Finding a crystal with a given band gap among crystals of space group Cmm2

This page records a search among 9 crystals of space group Cmm2 for a band gap of 1.475 eV, with a tolerance of 0.100 eV. Each candidate is calculated in turn with HSE06 in VASP 6.6.1. Before these calculations, all structures had been relaxed using PBEsol.

The following table lists the candidates together with their mean atomic mass, known beforehand.

```
candidate   mean atomic mass (u)
Ti2TaVS8                    48.7
HfSi2GeO8                   36.3
Ti2GeSnO8                   34.6
HfTi2Pb3O9                  69.3
Si5Sn3                      62.1
WMoO6                       47.0
Mg5Cd3S8                    44.7
Hf2TiSiO8                   46.7
Zn3PbSe2S2                  78.2
```

Among crystals of space group Cmm2, a higher mean atomic mass has mostly gone with a smaller band gap in earlier results. We use this to choose the next candidate. The search begins with Hf2TiSiO8, giving 3.744 eV. Too high, then, so we look for a higher mean atomic mass and pick HfTi2Pb3O9 (69.3 u). The result is 3.354 eV. The result is too high. Choosing a higher mean atomic mass, we take Zn3PbSe2S2, whose mean atomic mass is 78.2 u, and get 1.535 eV. The result meets the target of 1.475 eV, so this is the crystal we wanted.